# Finding the biaxial strain in the (0001) plane that gives Mg2SiGeO6 (R3) a set band gap

The task: find the biaxial strain in the (0001) plane that gives Mg2SiGeO6 (R3) a band gap of 5.34 eV, within 0.03 eV. We calculate with PBE+D3(BJ) in CP2K. All structures are first relaxed with PBEsol. Only then do we compute the values. Our data set gives results at -3.6, -2.4, -1.2 and 0 % only.

The search starts at 0 %, with a result of 4.70 eV. With the first run placed at the extreme end of the range and its result too low, the search could only move in one direction. −2.4 % was therefore tried next, giving 5.15 eV. We draw a straight line through the last two results. It hits the target near −3.4 %. We run at −3.6 %, the closest setting, and get 5.32 eV. This meets the target of 5.34 eV. The search ends.